**Finding the pressure that gives MoSi2 (I4/mmm) the wanted mean nearest-neighbour distance**

For MoSi2 (I4/mmm), the mean nearest-neighbour distance is to be brought to 2.6008 Å, within 0.0010 Å, by varying the pressure. Calculations with PBE in CP2K supply the values. Calculations are available only at 0, 2.5, 5 and 7.5 GPa.

At 7.5 GPa, the starting point, the result is 2.5868 Å. The value so far is too low. Since pressure usually brings the atoms closer together, the next setting is 2.5 GPa. It gives 2.6004 Å. The search ends here, after two runs. The result is within the tolerance.